## Tuning the lattice parameter a of Cd4SiSnO8 (P2/m) by pressure

At which pressure does Cd4SiSnO8 (P2/m) reach a lattice parameter a of 5.581 Å, within 0.002 Å? We determine this by LAK calculations with VASP 6.6.1. For this question, only the settings 0, 1.5, 3, 4.5 and 6 GPa are open to us in the runs.

At 0 GPa, the first calculation gives 5.604 Å. Known from physics: pressure usually shortens the lattice parameters. With the current value too high, the search moves to 1.5 GPa and obtains 5.592 Å. A straight line through the two latest points gives about 2.9 GPa. We run the nearest available setting, 3 GPa, and get 5.580 Å. With this, the target of 5.581 Å is met within the tolerance, and the search stops.

Below, the runs described in this section are listed in the order in which they were done.

```
pressure (GPa)  a (Å)
0               5.604
1.5             5.592
3               5.580
```